A screen of crystals of the Cu3Au type for a chosen maximum zone-centre phonon frequency without LO shift

The task is to find, among 8 crystals of the Cu3Au type, a crystal whose maximum zone-centre phonon frequency without LO shift is 91.9 cm⁻¹, within 3.0 cm⁻¹. Each candidate is calculated in turn with PBEsol as implemented in VASP 6.6.1. The volume per atom of each candidate is known from earlier calculations and is listed in the following table.

```
candidate  volume per atom (Å³)
PdRu3                      13.6
BaHg3                      29.2
AgRu3                      14.1
LuGa3                      17.8
Co3Au                      12.1
LiFe3                      10.6
ScPd3                      15.3
VAu3                       16.6
```

Among crystals of the Cu3Au type, a larger volume per atom has mostly gone together with a lower maximum zone-centre phonon frequency without LO shift in earlier results, and the choice of candidates is guided by this.

Starting with PdRu3, we obtain a maximum zone-centre phonon frequency without LO shift of 217.5 cm⁻¹.

Since the result is too high, the next candidate should have a larger volume per atom. We choose LuGa3, with 17.8 Å³, and obtain 184.9 cm⁻¹.

This is too high, so a crystal with a larger volume per atom comes next: BaHg3, whose volume per atom is 29.2 Å³. It gives 91.1 cm⁻¹.

This crystal matches the target of 91.9 cm⁻¹ within the tolerance and is the one that was looked for.